This section records a search among 13 films with (0001) faces for one with a surface energy of 1.88 J/m², within 0.08 J/m². Each candidate was calculated in turn with PET-OMat-S in UPET 0.3.1.

The table below lists the mean nearest-neighbour distance of each candidate, taken from earlier calculations.

| candidate | crystal structure | film | mean nearest-neighbour distance (Å) |
|---|---|---|---|
| IrRu2(0001) | CdI2 type | 19.7 Å | 2.66 |
| NbSi2(0001) | P6_222 | 6.6 Å | 2.57 |
| SiO2(0001) | P3_221 | 11.0 Å | 1.60 |
| Hf(0001) | hcp | 12.5 Å | 3.10 |
| In2Pt3(0001) | P6_3/mmc | 13.7 Å | 2.76 |
| Gd(0001) | hcp | 8.5 Å | 3.50 |
| Na3Sb(0001) | P6_3/mmc | 14.3 Å | 3.13 |
| Ag(0001) | hcp | 7.2 Å | 2.92 |
| LiAg2(0001) | P-3m1 | 13.7 Å | 2.75 |
| Ti3N2(0001) | R-3c | 7.2 Å | 2.00 |
| MnCo2(0001) | CdI2 type | 6.0 Å | 2.41 |
| FeCo2(0001) | CdI2 type | 12.3 Å | 2.48 |
| Ag2Au(0001) | CdI2 type | 21.7 Å | 2.92 |

For films with (0001) faces, earlier results indicate that a larger mean nearest-neighbour distance mostly goes with a smaller value of surface energy, and I chose the candidates with this in mind.

The first candidate is SiO2(0001), and its surface energy comes out as 2.23 J/m².

That is too high, so I turned next to a crystal with a larger mean nearest-neighbour distance: Ti3N2(0001), whose mean nearest-neighbour distance is 2.00 Å. It gives 2.64 J/m².

The rule of thumb failed for Ti3N2(0001), whose result moved away from the target. The mean nearest-neighbour distance is not the only factor, so I went on with the search. Since the result is too high, the next candidate has a larger mean nearest-neighbour distance. I chose MnCo2(0001) (2.41 Å), which gives 2.17 J/m².

The linear estimate from the last two results is a mean nearest-neighbour distance of about 2.66 Å. Among the remaining crystals, IrRu2(0001) with 2.66 Å is nearest, and its result is 2.75 J/m².

Against the rule of thumb, IrRu2(0001) took the result further from the target. The mean nearest-neighbour distance alone does not decide the outcome, and the search goes on. Since the result is too high, the next candidate has a larger mean nearest-neighbour distance. I chose Hf(0001) (3.10 Å), which gives 1.84 J/m².

I therefore take this crystal as the answer to the search, after five runs in total.